The question here is which of 14 crystals of space group P-62m has an elastic constant C12 of 186 GPa to within 5 GPa. We calculate the elastic constant C12 candidate by candidate with PBEsol, using the unnamed plane-wave code.

For reference, the table below lists the formation energy of each candidate, taken from earlier calculations.

```json
[
  {"candidate": "Zr3Al3PdIr2", "formation energy (eV/atom)": -0.891},
  {"candidate": "HfMoSi", "formation energy (eV/atom)": -0.676},
  {"candidate": "Ca3Ag3SbAs2", "formation energy (eV/atom)": -0.789},
  {"candidate": "Zr3Al3NiCu2", "formation energy (eV/atom)": -0.545},
  {"candidate": "Fe6Si2B", "formation energy (eV/atom)": -0.409},
  {"candidate": "Zr3Ti3SiGe2", "formation energy (eV/atom)": -0.853},
  {"candidate": "Zr6GeBi2", "formation energy (eV/atom)": -0.570},
  {"candidate": "CaLiP", "formation energy (eV/atom)": -1.067},
  {"candidate": "K5AgTe3", "formation energy (eV/atom)": -0.759},
  {"candidate": "TiRuGe", "formation energy (eV/atom)": -0.667},
  {"candidate": "ScNiGe", "formation energy (eV/atom)": -0.839},
  {"candidate": "Zr6ZnSb2", "formation energy (eV/atom)": -0.583},
  {"candidate": "TiTaSi", "formation energy (eV/atom)": -0.672},
  {"candidate": "TiNiGe", "formation energy (eV/atom)": -0.720}
]
```

Earlier work on crystals of space group P-62m shows that their formation energy and elastic constant C12 mostly rise together: a higher formation energy tends to mean a higher elastic constant C12. This informs our choice.

1. First in line is CaLiP. Its elastic constant C12 is 24 GPa.
2. The result falls short of the target, which points to a higher formation energy. We therefore take Zr3Al3NiCu2 (-0.545 eV/atom) and obtain 84 GPa.
3. This is too low, so we turn to a crystal with a higher formation energy: Fe6Si2B, whose formation energy is -0.409 eV/atom. It gives 185 GPa.

This meets the target of 186 GPa within the tolerance, so the search ends with this crystal.